# Which of the crystals that contain gallium has the wanted electronic permittivity

The aim is to find, among 13 crystals that contain gallium, one with an electronic permittivity of 8.963, within a tolerance of 0.200. The calculations use r2SCAN+D3(BJ)-ATM in the unnamed code and are done one candidate at a time.

Earlier calculations give the band gap for every candidate, as shown in the following table.

```
candidate          band gap (eV)
AlGaSe5 (I-4)                2.0
Sr2NbGaO6 (Fm-3m)            3.8
GaP (zinc blende)            1.8
GaS (P6_3mc)                 1.9
GaAl3As4 (Amm2)              1.6
AlGaI6O18 (P3)               4.0
ZnGa2O4 (spinel)             3.3
Ga2S3 (Cc)                   2.4
LaLuGa2O6 (R32)              4.6
AlGa2As2P (P3m1)             1.5
AlGaAg2S4 (I-4)              2.1
Ga3AsP2 (Imm2)               1.7
Al2GaInN4 (I-4)              2.6
```

Among crystals that contain gallium, a larger band gap has mostly gone with a lower electronic permittivity in earlier results. We use this to pick the next candidate.

The first candidate is GaS, whose electronic permittivity comes out at 5.822. The value lies below the target. The next candidate, AlGa2As2P, has a smaller band gap of 1.5 eV and yields 9.611. Drawing a straight line through the last two results, we expect the target near a band gap of 1.6 eV. GaAl3As4, with 1.6 eV, is the nearest remaining candidate and gives 8.903. So this is the crystal that was looked for, and no further candidates need to be checked.